Here we look for a crystal with an ionisation energy of 6.088 eV, within 0.040 eV, among 9 films with (10-10) faces. One candidate at a time is calculated with WC using GPAW. As a preparation step, all crystal structures were relaxed with PBE.

The table below collects the band gap for all candidates, known from earlier calculations.

<table>
<tr><th>candidate</th><th>crystal structure</th><th>film</th><th>band gap (eV)</th></tr>
<tr><td>ZnS(10-10)</td><td>wurtzite</td><td>16.7 Å</td><td>2.0</td></tr>
<tr><td>Al6As5P(10-10)</td><td>P31m</td><td>12.0 Å</td><td>1.6</td></tr>
<tr><td>Na3Sb(10-10)</td><td>P6_3/mmc</td><td>4.6 Å</td><td>0.4</td></tr>
<tr><td>SiO2(10-10)</td><td>R32</td><td>4.6 Å</td><td>4.0</td></tr>
<tr><td>CdSe(10-10)</td><td>wurtzite</td><td>3.8 Å</td><td>1.9</td></tr>
<tr><td>ZnTe(10-10)</td><td>wurtzite</td><td>15.1 Å</td><td>1.4</td></tr>
<tr><td>SiC(10-10)</td><td>P6_3mc</td><td>8.1 Å, H-capped</td><td>2.7</td></tr>
<tr><td>CdTe(10-10)</td><td>wurtzite</td><td>4.0 Å</td><td>1.7</td></tr>
<tr><td>GaP(10-10)</td><td>wurtzite</td><td>13.4 Å</td><td>1.3</td></tr>
</table>

Since earlier results for films with (10-10) faces show that a larger band gap mostly comes with a higher ionisation energy, the band gap gives us a hint about where to look.

Starting with Al6As5P(10-10), the calculation yields 5.344 eV. This is too low, so a crystal with a larger band gap is taken next: ZnS(10-10), with 2.0 eV. It gives 6.094 eV. This is the crystal we were looking for, so the search is finished.